For ScOF (P2_1/c), at which biaxial strain in the (001) plane does the volume per atom come to 11.606 Å³ within 0.020 Å³? This is settled by PBEsol calculations in Quantum ESPRESSO. The set-up allows -1, 0, +1 and +2 % only, so any answer has to come from one of these.

The first run, at 0 %, gives 11.297 Å³. Because stretching a crystal usually gives it more volume, and the current value is too low, +2 % is the setting to try next. It gives 11.594 Å³. That is near enough to 11.606 Å³. Search finished after two runs.